Goal: find the biaxial strain in its plane at which the mean nearest-neighbour distance of TiTaTe2S2 (single layer) equals 2.5234 Å to within 0.0010 Å. Method: LDA calculations in VASP. Runs can be done at -2, -1, 0, +1 and +2 %, and at no other setting.

Starting at −1 %, the calculation gives 2.5143 Å.

The next run uses 0 % and gives 2.5201 Å. This choice follows from two facts: the value so far is too low, and stretching a crystal usually moves its atoms apart.

A straight line through the last two runs reaches the target at about +0.6 %. The nearest available setting is +1 %, and it gives 2.5264 Å.

The target of 2.5234 Å lies between the results of 0 % and +1 %. These two settings are neighbours, so there is nothing left to try between them, and neither result is within the tolerance. The closer result belongs to +1 %, at 2.5264 Å. By linear interpolation, the target would be reached at about +0.5 %.